Task: among 13 single layers, find one with an in-plane Young's modulus of 54.01 N/m (tolerance 3.00 N/m). Method: PBEsol, in the unnamed code, one candidate per run.

Mean nearest-neighbour distance of the candidates, from earlier calculations:

| candidate | mean nearest-neighbour distance (Å) |
|---|---|
| InS | 2.517 |
| MgTiO3 | 1.904 |
| HfTiTe4 | 2.782 |
| Pd2TeSe | 2.504 |
| SrIF | 2.781 |
| Ga5InSe6 | 2.464 |
| SnPbSe2 | 2.722 |
| Si4BrN4Cl3 | 1.999 |
| BaIF | 2.935 |
| HfTiSe4 | 2.571 |
| Ta2PdTe5 | 2.712 |
| HfTiS4 | 2.441 |
| CdPb2Br6 | 2.834 |

Trend for single layers from earlier results: larger mean nearest-neighbour distance, mostly lower in-plane Young's modulus. The candidates are chosen accordingly.

First, CdPb2Br6. Result: 16.93 N/m. Too low. Next candidate, smaller in mean nearest-neighbour distance: Ta2PdTe5 (2.712 Å), with 66.26 N/m. Estimate (straight line, last two results): mean nearest-neighbour distance of 2.742 Å. Remaining candidate closest to it: SnPbSe2, 2.722 Å. Result: 52.59 N/m. This crystal is the one sought, and the search ends.